This section seeks the thickness of a film with (11-20) faces that brings the mean nearest-neighbour distance of ZnCdO2 (P3m1) to 1.9836 Å, within 0.0020 Å. The calculations are done with r2SCAN in the unnamed plane-wave code. Within this work, runs are possible at 6.7, 10.1, 13.5 and 16.8 Å and at no other settings.

A first run is made at 16.8 Å and gives 1.9971 Å. A value that is too high at an end of the range leaves just one direction to go. So the search moves to 13.5 Å. This run gives 1.9923 Å.

Although the last step moved toward the target, it fell short, and 10.1 Å is tried next, giving 1.9834 Å. This meets the target: at 10.1 Å, the result is 1.9834 Å, reached after three runs.